## Finding a crystal with a given Young's modulus among crystals of space group P3m1

Here we search 12 crystals of space group P3m1 for one whose Young's modulus comes to 229.54 GPa within 10.00 GPa. Calculations with MACE-MPA-0 in MACE 0.3.16 are run for one candidate at a time. Before starting, it helps to look at the mean nearest-neighbour distance of the candidates, which earlier calculations have already provided.

```
candidate     mean nearest-neighbour distance (Å)
TiTaMoC3                                    2.181
Cu4SeS3                                     2.280
LaGdSeO2                                    2.489
Co3PdPt2                                    2.576
LiGaSeS                                     2.571
Ta2V2CN3                                    2.108
Co5Ru2Si2Ge2                                2.328
Si7C5                                       1.859
Ga2InAsN2                                   2.111
TaNb2CN2                                    2.238
TiAl2Mo3C2                                  2.269
Zn5BeTeS5                                   2.322
```

Earlier results for crystals of space group P3m1 show that those with a larger mean nearest-neighbour distance mostly have a lower Young's modulus. We used this to guide our choice of candidates. First we calculate Zn5BeTeS5, which gives 80.81 GPa. We need to bring the value up, so the next crystal should have a smaller mean nearest-neighbour distance. We pick Ga2InAsN2 (2.111 Å) and get 99.01 GPa. That is too low. The next candidate should have a smaller mean nearest-neighbour distance, so we choose Si7C5, with 1.859 Å, and obtain 225.93 GPa. This is the crystal we were looking for, so the search ends here after three runs.